Search among crystals that contain zinc for a specified value of the shear modulus

Which of 12 crystals that contain zinc has a shear modulus of 51.0 GPa, to within 2.0 GPa, is determined by calculating one candidate after another with PBE in VASP 6.6.1. Earlier calculations provide the formation energy of every candidate, as summarised in the table below.

```
candidate	formation energy (eV/atom)
Ca3ZnO4 (Pm-3m)	-2.49
Mg2ZnCdO4 (P4/mmm)	-1.83
Mg3ZnIn2 (P-62m)	-0.04
Zn2HgTe2Se (I-4m2)	-0.40
Mg5ZnSe6 (Cmmm)	-1.09
Ti2ZnPd (P4mm)	-0.41
ZnCd3Te2Se2 (Cm)	-0.53
Zn4TeS3 (Cm)	-0.66
ScZnInO4 (R3m)	-2.18
MgHf2ZnO6 (R3)	-2.90
ZnHgSe2 (P3m1)	-0.42
ZnPd (P4/mmm)	-0.55
```

The choice of the next candidate was guided by earlier results for crystals that contain zinc, according to which the shear modulus mostly falls as the formation energy rises. For ZnCd3Te2Se2, the first candidate, the shear modulus is calculated to be 15.7 GPa. This result is too low, so a crystal with a lower formation energy is taken next: ScZnInO4, with a formation energy of -2.18 eV/atom. It gives 51.8 GPa. As this value lies within the tolerance of the target, the search among the crystals was concluded with this candidate.